## The formation energy of crystals that contain aluminium and the search for a target value

Among 13 crystals that contain aluminium, which one has a formation energy of -0.3637 eV/atom to within 0.0100 eV/atom? We calculate the formation energy with PET-OMat-S in UPET 0.3.1, taking one candidate at a time. For each candidate, the mean nearest-neighbour distance is already known from earlier calculations, and we list it below.

| candidate | mean nearest-neighbour distance (Å) |
|---|---|
| AlSnTe2 (P4/mmm) | 3.085 |
| AlGa4In3P8 (Pm) | 2.413 |
| Hf3Al2W3C4 (P-3m1) | 2.293 |
| Al3Cu (R-3m) | 2.633 |
| Mg3Al2Pd3 (Pmm2) | 2.741 |
| ScAlInN3 (Cm) | 1.987 |
| ScAlIn2N4 (I-4m2) | 2.157 |
| Nb3AlC2 (P6_3/mmc) | 2.309 |
| SrAl2In2 (Imm2) | 2.910 |
| AlGa5P6 (Cm) | 2.382 |
| AlGa2InP4 (Pm) | 2.403 |
| Al3FeNi3Cu (P4mm) | 2.464 |
| AlIn7P8 (P-42m) | 2.519 |

Earlier results for crystals that contain aluminium show that those with a larger mean nearest-neighbour distance mostly have a higher formation energy. We use this to guide the choice among the candidates. The first candidate is ScAlIn2N4. Its formation energy is -0.5398 eV/atom. The result lies below the target, and we therefore turn to a crystal with a larger mean nearest-neighbour distance: AlGa5P6, whose mean nearest-neighbour distance is 2.382 Å. It gives -0.4493 eV/atom. A linear estimate based on the last two points places the target at a mean nearest-neighbour distance of roughly 2.595 Å. We therefore calculate Al3Cu, whose mean nearest-neighbour distance of 2.633 Å is closest, and obtain -0.0651 eV/atom. If the value changed linearly with the mean nearest-neighbour distance, the target would lie at about 2.438 Å. Of the candidates still open, AlGa4In3P8 (2.413 Å) is the closest, and it gives -0.3585 eV/atom. With this value inside the tolerance, the search is complete after four runs, and this crystal is the one sought.